# Tuning the minimum direct gap of WMoO6 (single layer) by biaxial strain in its plane

Calculations with rVV10 in VASP were used to locate the biaxial strain in its plane at which the minimum direct gap of WMoO6 (single layer) came to 2.747 eV, within 0.030 eV. Prior to these calculations, the structures were relaxed with PBE. Only the settings 0, +1.5, +3 and +4.5 % were available for the calculations.

The search began at +1.5 %, which gave 2.660 eV. With the value below the target and only one run available, the direction was unknown. A second run at 0 % gave 2.477 eV. Reversing the direction of the last step, a run at +3 % gave 2.805 eV. No available setting met the target. The target of 2.747 eV lay between the results for +1.5 % and +3 %, which are neighbouring settings, but neither result fell within the tolerance. The closest was +3 %, with 2.805 eV. Linear interpolation between the two results placed the target at about +2.4 %.

Each run reported above appears in the table below, listed in the order in which it was made.

```
strain (%)  minimum direct gap (eV)
1.5                           2.660
0                             2.477
3                             2.805
```